The pressure at which MgO (wurtzite) reaches a target lattice parameter c

We determine the pressure at which MgO (wurtzite) has a lattice parameter c of 4.173 Å. The tolerance is 0.006 Å. Calculations use PBEsol as implemented in VASP 6.6.1. Calculations are available only at 0, 1.5, 3, 4.5 and 6 GPa.

The initial setting is 0 GPa. It yields 5.014 Å. The current result is too high. It is known that pressure usually shortens the lattice parameters. This points to 1.5 GPa, which yields 4.177 Å. The search is complete after two runs, as this result lies within the tolerance.